Which pressure gives ZrTi2TaSi4 (Pmm2) a lattice parameter a of 3.62 Å, within 0.01 Å? To find out, we calculate the lattice parameter a with PBEsol in VASP 6.6.1 at several settings. The choice is restricted to 0, 3, 6, 9 and 12 GPa, since these are the only settings at which a run can be made.

The search opens with a run at 0 GPa, which gives 3.65 Å.

So far the value is too high. Physics gives a clear hint here: pressure usually shortens the lattice parameters. Following that hint, we move to 3 GPa and obtain 3.62 Å. This is within the tolerance, and the search ends here after two runs.